Determination of the strain along [110] under uniaxial stress at which Au2WS4 (P-42m) attains a target volume per atom

It was to be determined at which strain along [110] under uniaxial stress the volume per atom of Au2WS4 (P-42m) comes to 24.119 Å³ within 0.020 Å³. Calculations were performed with GPAW at the PBE+D3(BJ) level. Calculations can be performed only at the following settings: -3, -1.5, 0, +1.5 and +3 %.

The first run, at 0 %, gave 24.222 Å³. A value that is too high has been obtained up to this point. Since stretching a crystal usually gives it more volume, the setting -1.5 % is selected next, and the result is 24.127 Å³. The tolerance is met, and the search is concluded with two runs in total.